The aim is to find which of 14 crystals of space group P3m1 has a maximum zone-centre phonon frequency without LO shift of 588.41 cm⁻¹, within 30.00 cm⁻¹. The maximum zone-centre phonon frequency without LO shift is calculated with PBEsol in GPAW, one candidate at a time. Each candidate's mean nearest-neighbour distance, as obtained in earlier calculations, is given in the table.

| candidate | mean nearest-neighbour distance (Å) |
|---|---|
| CsKHfF6 | 2.2020 |
| MgGeN2 | 1.8836 |
| MgCdTe2 | 2.7913 |
| MgZnHgTe3 | 2.7163 |
| LiAlS2 | 2.2341 |
| MoSi3C4 | 1.9043 |
| CdHg2Te3 | 2.8108 |
| TaNbC | 2.1785 |
| CdHg2Se3 | 2.6475 |
| Hg4TeSeS2 | 2.5968 |
| MgZn2SeS2 | 2.3539 |
| VGe2B | 2.2144 |
| Al4Sb2AsP | 2.5012 |
| In2CS | 2.2654 |

Earlier results for crystals of space group P3m1 show that those with a larger mean nearest-neighbour distance mostly have a lower maximum zone-centre phonon frequency without LO shift, which guides the choice. The first candidate is VGe2B, with a maximum zone-centre phonon frequency without LO shift of 481.10 cm⁻¹. Since the value falls short of the target, TaNbC follows, with a smaller mean nearest-neighbour distance (2.1785 Å) and a result of 652.59 cm⁻¹. The result is too high. Next is CsKHfF6, whose mean nearest-neighbour distance is larger (2.2020 Å), giving 584.66 cm⁻¹. With the target of 588.41 cm⁻¹ met within tolerance, this crystal ends the search. In total, three runs were made.